In this example, the question is which of 11 crystals of space group I-4m2 has a volume per atom of 22.652 Å³, within 0.800 Å³. We calculate the volume per atom for one candidate at a time, using LDA in SIESTA 5.4.2.

As a starting point, the known mean atomic mass of every candidate is listed in the table below.

```
candidate,mean atomic mass (u)
Si9C,26.48
ZrSi2Ge3,60.88
AlIn2Sb2As,95.84
YGa2N3,45.06
Cd3Hg2Te5,137.64
Zr2SiGeO8,34.26
AlCuAg2,76.57
AlIn2Sb2P,88.52
AlIn2Sb2N,85.69
ScPbSe2I,107.40
Al3As2P,43.63
```

What do earlier results for crystals of space group I-4m2 tell us? Mostly, a higher mean atomic mass goes together with a larger volume per atom, and we will let this guide the choice. The first candidate is AlIn2Sb2P, and its volume per atom comes out as 29.120 Å³. Because the result is too high, we choose ZrSi2Ge3, whose mean atomic mass of 60.88 u is lower. Its result is 23.191 Å³. This is the crystal we were looking for, so the search is finished.